Among 11 films with (110) faces that contain oxygen, which one reaches an electron affinity of 2.24 eV within 0.07 eV? HSE06 calculations in the unnamed plane-wave code test one candidate at a time.

The table gives the mean nearest-neighbour distance of the candidates, known from earlier calculations.

| candidate | crystal structure | film | mean nearest-neighbour distance (Å) |
|---|---|---|---|
| ScTaO4(110) | P2/c | 11.0 Å | 1.904 |
| HfO2(110) | P2_1/c | 3.6 Å | 1.980 |
| ZnMoO4(110) | P2/c | 3.6 Å | 1.772 |
| TiO2(110) | Pbcn | 3.5 Å | 1.776 |
| MoO2(110) | fluorite | 8.7 Å | 2.051 |
| Ba2Sn3O8(110) | C2/m | 5.7 Å | 2.101 |
| Ca2Ge3O8(110) | C2/m | 5.1 Å | 1.833 |
| Mn2As2O7(110) | C2/m | 15.7 Å | 1.756 |
| Ti3Pb2O8(110) | C2/m | 5.3 Å | 1.907 |
| Sr2SnO4(110) | Cmce | 7.8 Å | 2.101 |
| SnO2(110) | Pbcn | 11.0 Å | 2.008 |

For films with (110) faces that contain oxygen, earlier results link a larger mean nearest-neighbour distance to a smaller electron affinity in most cases. The choice of the next candidate follows this trend. The search starts with HfO2(110), which gives 2.06 eV. The value is too low. With a smaller mean nearest-neighbour distance of 1.907 Å, Ti3Pb2O8(110) is next and gives 2.24 eV. The result lies within the tolerance, so this crystal is the one sought. The search took two runs.